Selecting from crystals of four elements by maximum zone-centre phonon frequency without LO shift

Question: which of 11 crystals of four elements has a maximum zone-centre phonon frequency without LO shift of 374 cm⁻¹, within 20 cm⁻¹? The maximum zone-centre phonon frequency without LO shift is calculated for one candidate at a time with PBEsol in the unnamed code. Earlier calculations give the following bulk modulus for the candidates.

| candidate | bulk modulus (GPa) |
|---|---|
| Al3NiCuPt (P4mm) | 165 |
| Ca2SiGeO6 (Fm-3m) | 211 |
| YSc2InP4 (I4/mmm) | 94 |
| TaNbMoC2 (R3m) | 290 |
| Be2AlCuS4 (I-42m) | 94 |
| HfNbCN (P3m1) | 290 |
| LiPTeO6 (Imma) | 148 |
| Al2InAsP2 (Cm) | 75 |
| ZnCdHg4S6 (Cm) | 63 |
| Be4CdSe4S (Imm2) | 75 |
| NbAlWC (P6_3mc) | 206 |

For crystals of four elements, bulk modulus and maximum zone-centre phonon frequency without LO shift have mostly risen together in earlier results: a higher bulk modulus, a higher maximum zone-centre phonon frequency without LO shift. Candidates are picked accordingly.

1. Starting with YSc2InP4, the maximum zone-centre phonon frequency without LO shift comes out as 334 cm⁻¹.
2. Since the value is below the target, Al3NiCuPt follows, with its higher bulk modulus of 165 GPa. It gives 367 cm⁻¹.

This crystal meets the target within tolerance, found after two runs. End of search.